# The biaxial strain in the (110) plane at which MnFeNi6 (P4/mmm) reaches a target volume per atom

We look for the biaxial strain in the (110) plane at which the volume per atom of MnFeNi6 (P4/mmm) reaches 10.98 Å³ within 0.01 Å³, and answer this with MEAM calculations in LAMMPS 22 Jul 2025. The available settings are -2.25, -1.5, -0.75 and 0 %, and no others.

The first run, at 0 %, gives 11.26 Å³. So far the result is too high, and stretching a crystal usually gives it more volume. The search therefore continues with -0.75 % and obtains 11.16 Å³.

From a linear estimate through the last two runs, the target lies at about -2.10 %. The closest setting we can use is -2.25 %, which gives 10.98 Å³. With this value inside the tolerance, no further run is needed.